Search over biaxial strain in the (001) plane for a chosen strain normal to the plane of EuBi2BrO4 (P4/mmm)

The target is a strain normal to the plane of -0.90 % for EuBi2BrO4 (P4/mmm), with a tolerance of 0.20 %. The setting varied is the biaxial strain in the (001) plane. Each run uses PBE in VASP. Calculations are available only at -2.4, -1.2, +1.2 and +2.4 %.

The starting point is +2.4 %. There the value is -1.69 %.

A result that is too low calls for a change of setting. The change is chosen because a crystal that is stretched in a plane usually gets thinner across it. -1.2 % is taken next. It yields 0.90 %.

A straight line through the last two runs reaches the target at about +1.3 %. The nearest available setting is +1.2 %. It gives -0.84 %.

This is within the tolerance. The search ends here.